The band gap across crystals of space group P-1 that contain phosphorus and the choice of a candidate

In this protocol the band gap of 9 crystals of space group P-1 that contain phosphorus is calculated one crystal after the other with HSE06@PBE in GPAW until one of them reaches 1.93 eV within 0.20 eV. The geometries entering the calculations had been obtained earlier by relaxation with PBE.

The candidates are listed below together with their mean atomic mass, which is known beforehand.

\begin{tabular}{lr}
\hline
candidate & mean atomic mass (u) \\
\hline
Bi3PO7 & 69.99 \\
ZnAgP2HO7 & 29.02 \\
RbInBP2HO9 & 27.87 \\
RuP4 & 44.99 \\
Ca8SbAsP2I4 & 67.93 \\
Li2BiPF12 & 30.11 \\
KInBP2HO9 & 24.78 \\
NaZnP2HO7 & 21.94 \\
LiZnP2HO7 & 20.61 \\
\hline
\end{tabular}

Among crystals of space group P-1 that contain phosphorus, a higher mean atomic mass has in earlier results mostly gone together with a smaller band gap. The search uses this to decide which candidate to try.

The first candidate is ZnAgP2HO7, for which the band gap comes out as 4.45 eV. To bring the value down toward the target, a crystal with a higher mean atomic mass is chosen next: Ca8SbAsP2I4, at 67.93 u, which gives 2.06 eV. This crystal thus meets the target within the tolerance, which concludes the search after two runs.